The aim is to find the share of Mg replaced by Cd at which the density of Mg2ZnO3 (C2/m) reaches 6.78 g/cm³, within 0.10 g/cm³. Calculations with MACE-MPA-0 in MACE 0.3.16 are used to answer this. Only the settings 0, 25, 50, 75 and 100 % were available for the runs.

At 0 %, the first calculation gives a value of 4.57 g/cm³. The opening run sat at one end of the available settings, and the value it produced was too low. The remaining candidates all lie on one side, so 25 % comes next. Its result is 5.40 g/cm³. From the last two runs, a linear estimate puts the target at about 67 %. The closest setting available is 75 %, and there the result is 6.80 g/cm³. After three runs, the target is reached: 75 % gives 6.80 g/cm³, close enough to 6.78 g/cm³.